We look for a crystal with a transverse speed of sound of 2.193 km/s, within 0.100 km/s. There are 13 crystals of space group P4/mmm to choose from. Each candidate is calculated on its own, with PET-MAD-S 1.6 in UPET. Earlier calculations provide one more number per candidate, the mean nearest-neighbour distance. See the table.

| candidate | mean nearest-neighbour distance (Å) |
|---|---|
| In2Ru | 2.7495 |
| GeSnS2 | 2.8187 |
| Na2TiWO6 | 2.0221 |
| TiMo3 | 2.7269 |
| Na2TiMoO6 | 2.0242 |
| Sn3PbSeS3 | 2.9589 |
| NaLiCl2 | 2.6953 |
| Na2TiCrO6 | 1.9881 |
| TaAlRu2 | 2.6689 |
| LaSnPb2 | 3.4128 |
| ScH2F | 1.9635 |
| TiNbCN | 2.1849 |
| ZrTaCN | 2.2599 |

This rule holds for crystals of space group P4/mmm in earlier results: if the mean nearest-neighbour distance is larger, the transverse speed of sound is mostly lower. It guides the search. We start with TiMo3. Its transverse speed of sound comes out as 2.948 km/s. The value is above the target. So the next crystal should have a larger mean nearest-neighbour distance. GeSnS2 has 2.8187 Å, and it gives 2.531 km/s. We draw a straight line through the last two results. It points to a mean nearest-neighbour distance of about 2.8931 Å. The closest remaining crystal is Sn3PbSeS3 (2.9589 Å). Its result is 2.167 km/s. The search ends here, after three runs. This is the crystal we looked for.